### Finding the strain along [100] under uniaxial stress that gives Cu2GeO4 (I4_1/amd) its target transverse strain

We want the strain along [100] under uniaxial stress at which the transverse strain of Cu2GeO4 (I4_1/amd) comes to 0.79 %, give or take 0.10 %. Calculations with PBE in VASP 6.6.1 should tell us. The choice is restricted to the settings we can actually run, which are -2, -1, +1 and +2 %.

First up is +2 %, giving -1.32 %.

So far the result is too low. We know that a crystal that is stretched in one direction usually shrinks across it, so that points to -1 % as the next setting. It gives 0.75 %.

That is inside the tolerance, so the search stops here after two runs.